Using VASP 6.6.1 and PBEsol, we sought the biaxial strain in the (001) plane at which the maximum zone-centre phonon frequency without LO shift of SiGeO4 (Cmmm) comes to 872 cm⁻¹, with a tolerance of 4 cm⁻¹. No setting other than -2, -1, 0, +1 and +2 % can be run.

The run at −2 % comes first and gives 913 cm⁻¹. With the first run at an extreme setting and its value too high, the search can only continue to one side. 0 % gives 872 cm⁻¹. That matches 872 cm⁻¹ within tolerance, so the search stops here, after two runs.